The question is at which share of Se replaced by S the lattice parameter c of CdSe (wurtzite) comes to 6.774 Å, within 0.020 Å. It was answered by calculations with PBEsol using GPAW 26.7.0. No settings other than 0, 25, 50, 75 and 100 % can be used in the calculations.

The first run, at 50 %, gave 6.856 Å. The result exceeds the target. Since one run cannot indicate the direction, a further run was made at 100 %, which yielded 6.703 Å. According to a straight line through the two latest results, the target lies at about 77 %. At 75 %, the nearest possible setting, 6.781 Å was obtained. As this falls within the tolerance, no further settings were examined.

All runs are summarized below in chronological order.

| share replaced (%) | c (Å) |
|---|---|
| 50 | 6.856 |
| 100 | 6.703 |
| 75 | 6.781 |